Locating a desired ionisation energy among films that contain sodium

The question here is which of 10 films that contain sodium has an ionisation energy of 8.4 eV, within 0.2 eV. I calculated the ionisation energy for one candidate at a time with SCAN in VASP 6.6.1. Before these calculations, I relaxed the crystal structures with r2SCAN.

Earlier calculations give the band gap for every candidate, as shown below.

| candidate | crystal structure | film | band gap (eV) |
|---|---|---|---|
| NaIO4(001) | I4_1/a | 14.7 Å | 2.565 |
| NaHO(010) | P2_1/m | 6.8 Å | 3.243 |
| NaLaO2(11-20) | R-3m | 5.4 Å | 2.246 |
| NaBeAs(11-20) | P6_3/mmc | 5.7 Å | 1.591 |
| NaLaTe2(10-10) | R-3m | 7.9 Å | 1.903 |
| NaSbO2(110) | C2/c | 9.2 Å | 2.162 |
| NaAgCl2(001) | – | 11 Å, Na at the surface | 2.260 |
| Na3Sb(0001) | P6_3/mmc | 19.1 Å | 0.941 |
| NaReO4(001) | I4_1/a | 8.7 Å | 3.863 |
| Na2PtC2(11-20) | P-3m1 | 9.1 Å | 0.258 |

For films that contain sodium, earlier results indicate that the ionisation energy is mostly higher where the band gap is larger. I chose the candidates accordingly. I began with NaLaTe2(10-10), which gave 5.5 eV. This is too low, so I turned to a crystal with a larger band gap: NaHO(010), whose band gap is 3.243 eV. It gave 4.4 eV. NaHO(010) did not follow the expected trend, and its result lies further from the target. Factors other than the band gap evidently play a part. With the result too low, a larger band gap was called for, and NaReO4(001) (3.863 eV) came next, giving 8.5 eV. That places the crystal within the tolerance, and the search among the candidates ended there.